Identifying, among crystals that contain yttrium, a crystal with a given band gap

Among 12 crystals that contain yttrium, a crystal with a band gap of 1.91 eV, within 0.10 eV, was sought by calculating the band gap of one candidate after another with AM05 in SIESTA. The underlying structures are those obtained from an earlier relaxation with PBE. The candidates are listed below together with their known mean atomic masses.

| candidate | structure | mean atomic mass (u) |
|---|---|---|
| YAl2GaO6 | R32 | 30.9 |
| YAl2InN4 | Pmm2 | 39.2 |
| Li6LaYAs4 | P2/m | 47.4 |
| YAl4Ga2InO12 | R3 | 32.2 |
| Y2HfGeO7 | Cm | 49.2 |
| YGa2Pt2 | I4/mmm | 123.7 |
| KYTi2O6 | P4/mmm | 32.0 |
| Li6LaYBi4 | P2/m | 92.1 |
| YPt2Sn2 | I4/mmm | 143.3 |
| YFeTe3 | cubic perovskite | 105.5 |
| YRe2 | P6_3/mmc | 153.8 |
| LuYAl2O6 | P-3m1 | 41.4 |

The choice was guided by earlier results for crystals that contain yttrium, in which a higher mean atomic mass usually accompanied a smaller band gap.

The search begins with YAl4Ga2InO12, which gives 2.71 eV.

Since the value exceeds the target, the next candidate is Y2HfGeO7, whose mean atomic mass is higher at 49.2 u. Its result is 1.95 eV.

Its result meets the target of 1.91 eV within the tolerance, which identifies it as the crystal sought.